### Searching crystals of space group P2/m for a wanted volume per atom

Out of 9 crystals of space group P2/m, we want the one with a volume per atom of 16.730 Å³, within 0.400 Å³. Calculations use r2SCAN in VASP and treat one candidate at a time. For each candidate we already have the mean atomic mass, which is shown here.

```
candidate    mean atomic mass (u)
Ge3TeSe2                       84
Ge3SnO8                        39
Ca2Mg4Se3S3                    43
ScInN2                         47
HfTi2MoC4                      52
AlCu                           45
TiNbC2                         41
InAlN2                         42
Y4AsClO4                       53
```

In earlier work on crystals of space group P2/m, crystals with a higher mean atomic mass mostly had a larger volume per atom. We rely on this trend, within crystals of space group P2/m, to pick the next candidate.

The first candidate is Ge3TeSe2, and its volume per atom comes out as 23.651 Å³.

The value exceeds the target. Next is Ge3SnO8, with a lower mean atomic mass, namely 39 u. The calculation gives 10.019 Å³.

The linear estimate through the last two points is a mean atomic mass of about 61 u. We calculate Y4AsClO4, whose mean atomic mass of 53 u is closest, and get 17.204 Å³.

From the last two results, a linear estimate gives a mean atomic mass of about 52 u. Among the crystals not yet calculated, HfTi2MoC4 is closest with 52 u. Its result is 10.729 Å³.

So the search finds nothing. Taken together, the results and the search rule say the mean atomic mass of the wanted crystal should lie between 52 u and 53 u. When we check the candidates still left, none lies in that range. For the record, the best result was 17.204 Å³, for Y4AsClO4.